Ti7NiSi8 (Cm): the biaxial strain in the (001) plane required for a specified density

The question addressed here was at which biaxial strain in the (001) plane the density of Ti7NiSi8 (Cm) would equal 4.410 g/cm³ to within 0.008 g/cm³. It was answered with PBE calculations in VASP. The grid of settings comprised -4.5, -3, -1.5 and 0 % only.

The initial setting was -3 %, giving 4.459 g/cm³.

The result was too high. It is known that stretching a crystal usually lowers its density. The search therefore moved to -1.5 %, and this run gave 4.406 g/cm³.

The value was within the tolerance, and the search was complete after two runs.

An interpolation of the results indicated that exactly 4.410 g/cm³ would be obtained at roughly -1.61 %.